## The strain along [110] under uniaxial stress that gives PbTiO3 (P4mm) a chosen volume per atom

The task is to find a strain along [110] under uniaxial stress for PbTiO3 (P4mm). At that strain along [110] under uniaxial stress, the volume per atom should be 13.211 Å³, within 0.020 Å³. Calculations with r2SCAN in VASP answer this. The settings at which a calculation may be performed are restricted to -1.6, -0.8, 0, +0.8 and +1.6 %.

At 0 %, the first run yields 13.049 Å³.

The result falls short of the target. A second run is needed to find the direction. At +1.6 % the value is 12.867 Å³.

The last two runs give a straight line. That line hits the target at roughly −1.42 %. So the next run is at −1.6 %. It yields 13.220 Å³.

The target is 13.211 Å³, and this is within the tolerance. We stop here.

The table shows each run in turn. The first row is the first run made.

\begin{tabular}{lr}
\hline
strain (\%) & volume per atom (Å³) \\
\hline
0 & 13.049 \\
1.6 & 12.867 \\
-1.6 & 13.220 \\
\hline
\end{tabular}